This search looks for the shear strain between [1-100] and [11-20] that gives Al3AsP2 (P3m1) a band gap of 1.22 eV ± 0.04 eV. The runs are made with SCAN in GPAW 26.7.0. All calculations start from structures relaxed with LDA. Runs are possible only at 0, +2.25, +4.5 and +6.75 %.

At 0 %, the first calculation gives 1.64 eV. The first run used an end setting. Its result is too high. So the remaining candidates all lie on one side. The run at +4.5 % comes next. It yields 1.33 eV. A linear estimate from the last two runs puts the target at about +6.1 %. The closest setting on offer is +6.75 %. It gives 1.14 eV. No setting meets the target. The target 1.22 eV falls between the results for +4.5 % and +6.75 %, which are neighbours. Both miss the tolerance. The nearer one is +6.75 %, at 1.14 eV. Linear interpolation gives about +5.8 %.

All runs are listed below in the order they were made.

```
strain (%)	band gap (eV)
0	1.64
4.5	1.33
6.75	1.14
```